**Finding the biaxial strain in the (11-20) plane that gives AlGaIn2O6 (R3) a chosen band gap**

Using PBEsol in Quantum ESPRESSO 7.5, we look for the biaxial strain in the (11-20) plane at which the band gap of AlGaIn2O6 (R3) equals 2.08 eV to within 0.01 eV. For this question the available settings are -0.75, 0, +0.75 and +1.5 %. Intermediate values cannot be run.

A first run at 0 % yields 2.14 eV.

This is too high, and one run does not tell us which way to go, so a second run is made at -0.75 %. It gives 2.18 eV.

The last step went the wrong way, so we try +0.75 %, on the other side. It gives 2.08 eV.

That is close enough to the target of 2.08 eV, and the search stops after three runs.